It was to be determined at which biaxial strain in the (001) plane the band gap of MoCl3 (C2/m) comes to 1.225 eV within 0.006 eV. Calculations were performed with the unnamed plane-wave code at the rVV10 level. No runs can be carried out except at -3.6, -2.4, -1.2 and 0 %.

The search was started at 0 %. The result was 1.345 eV.

A value above the target was obtained in the first run, which used a setting at one end of the range. The search is therefore continued on the one remaining side, with −1.2 %. The result is 1.317 eV.

Although the change was in the right direction, it was insufficient. A run at −2.4 %, further on, yielded 1.277 eV.

Drawing a straight line through the last two points yields about −4.0 % for the target. The next run was therefore performed at −3.6 %, giving 1.222 eV.

The tolerance is met, and the search is concluded with four runs in total.